The target is a mean nearest-neighbour distance of 2.0581 Å, with a tolerance of 0.0200 Å, among 12 crystals that contain carbon. Each candidate is calculated separately with vdW-DF-C09 in SIESTA.

Every candidate has a known mean atomic mass, shown in the following table.

```
candidate    structure  mean atomic mass (u)
Si2Ge2C             Cm                  42.7
CaFeCO2         P4/mmm                  28.0
Hf5AlSiC3          R3m                  98.4
TiSi4C5          I-4m2                  22.0
SiC           wurtzite                  20.0
NbWC              P3m1                  96.3
V2CN            P4/mmm                  32.0
Si2Ge2SnC         P3m1                  55.4
Mo3Ge2Sn2C3       P3m1                  70.7
VWC2              Pmm2                  64.7
Zr2Ge2SnC         P3m1                  76.4
Ag2BC2          I4/mmm                  50.1
```

Earlier results for crystals that contain carbon show that those with a higher mean atomic mass mostly have a larger mean nearest-neighbour distance. That guides the choice of the next candidate.

The first candidate is Zr2Ge2SnC, with a mean nearest-neighbour distance of 2.4414 Å.

To bring the value down, the next candidate has a lower mean atomic mass: TiSi4C5 (22.0 u). The result is 1.9167 Å.

The straight line through the two most recent results crosses the target at a mean atomic mass of about 36.7 u. V2CN, at 32.0 u, is the closest candidate left and gives 2.0560 Å.

That result is within the tolerance of the target, so this is the crystal the search was after.